The aim is to find the pressure at which Sn (diamond) has a volume per atom of 35.06 Å³, to within 0.20 Å³. Each run uses PET-OMat-S in UPET. The accessible settings are limited to 0, 2, 4 and 6 GPa.

Starting at 6 GPa, the calculation returns 32.44 Å³. It is established that pressure lowers the volume per atom. With the value so far too low, the search continues at 2 GPa. The result is 35.01 Å³. With the target at 35.06 Å³, the result falls within the tolerance. The search therefore stops.